**Finding the pressure that gives Bi (P4/nmm) a target mean nearest-neighbour distance**

At which pressure does the mean nearest-neighbour distance of Bi (P4/nmm) reach 3.2168 Å, within 0.0020 Å? We answer this with PBEsol calculations in VASP 6.6.1. Our choice is restricted to 0, 0.5, 1, 1.5 and 2 GPa, because these are the only settings at which a run can be done.

We start at 0 GPa and obtain 3.2269 Å.

The value so far is too high. Since pressure usually brings the atoms closer together, the next run uses 0.5 GPa, which gives 3.2158 Å.

Since this lies within the tolerance, we stop here.

An interpolation between the runs puts exactly 3.2168 Å at roughly 0.455 GPa.